Which of 14 crystals that contain tantalum has an effective electron mass of 0.563 mₑ, within 0.060 mₑ? We calculate the effective electron mass one candidate at a time with PBEsol in VASP 6.6.1.

Earlier calculations provide the minimum direct gap for every candidate, as summarised below.

| candidate | minimum direct gap (eV) |
|---|---|
| TaAlPb2O6 (Fm-3m) | 2.6 |
| TaNb3N4 (Pmm2) | 0.6 |
| ScTaGe2O6 (Amm2) | 3.0 |
| LuYTa2O8 (C2) | 4.0 |
| K3TaNb2O9 (Amm2) | 2.3 |
| LuYTaNbO8 (P2) | 3.8 |
| RbLiTa2O6 (P4/mmm) | 2.1 |
| TaAgN2 (R-3m) | 1.4 |
| TaInSn2O6 (Fm-3m) | 1.9 |
| SrLi2TaNbO7 (I4mm) | 2.0 |
| LaTaPb2O6 (C2/m) | 1.9 |
| YTaO4 (Cmc2_1) | 3.8 |
| ScTaSiGeO8 (I-4m2) | 4.1 |
| Ba3Ta2ZnO9 (P-3m1) | 3.6 |

Among crystals that contain tantalum, a larger minimum direct gap has mostly gone with a larger effective electron mass in earlier results, which helped direct the search. The search starts with ScTaSiGeO8, for which the effective electron mass is 1.815 mₑ. The value exceeds the target, so the next candidate has a smaller minimum direct gap. This is K3TaNb2O9, with 2.3 eV, and it gives 0.445 mₑ. From the last two results, a linear estimate suggests a minimum direct gap of about 2.5 eV. Among the remaining crystals, TaAlPb2O6 (2.6 eV) lies nearest and gives 0.261 mₑ. The result for TaAlPb2O6 runs against the rule of thumb and away from the target, indicating that the minimum direct gap does not fully determine it. The search proceeds. With the result too low, the search moves to ScTaGe2O6, whose minimum direct gap of 3.0 eV is larger, and obtains 0.547 mₑ. The search thus ends with this crystal as the one that was sought.